Which of 10 selenium-doped crystals that contain sulfur has a change in volume per atom of 0.741 % within 0.080 %? To answer this, candidates were calculated one after another using rev-vdW-DF2 as implemented in VASP.

The following table lists, for each candidate, the distance to the site's neighbours established in earlier calculations.

| candidate | crystal structure | defect | mean distance to neighbours (Å) |
|---|---|---|---|
| PtSnS4 | P3m1 | Se-doped, cell of 24 atoms | 2.51 |
| GeSb2S4 | R3m | Se-doped, cell of 28 atoms | 2.79 |
| WMoTeS3 | P3m1 | Se-doped, cell of 24 atoms | 2.55 |
| ZnPS3 | C2/m | Se-doped, cell of 30 atoms | 2.21 |
| Mo4Te5S3 | P3m1 | Se-doped, cell of 36 atoms | 2.55 |
| MoTeS | P-6m2 | Se-doped, cell of 24 atoms | 2.57 |
| GaS | P6_3/mmc | Se-doped, cell of 32 atoms | 2.45 |
| SbSI | Pnma | Se-doped, cell of 24 atoms | 2.79 |
| WMoTe3S | P3m1 | Se-doped, cell of 24 atoms | 2.54 |
| GeSnS2 | Pmn2_1 | Se-doped, cell of 32 atoms | 2.77 |

Previous results for selenium-doped crystals that contain sulfur show a general tendency for the change in volume per atom to be smaller when the distance to the site's neighbours is larger, and candidates were chosen with this in mind.

For Se-doped PtSnS4, taken first, the result is 1.134 %.

This is too high, so a crystal with a larger distance to the site's neighbours was chosen next: Se-doped MoTeS, with a distance to the site's neighbours of 2.57 Å. It gives 0.924 %.

As the result exceeds the target, we turned to Se-doped GeSnS2, whose distance to the site's neighbours is larger (2.77 Å). The calculated value is 0.745 %.

This is the crystal sought, identified after three runs.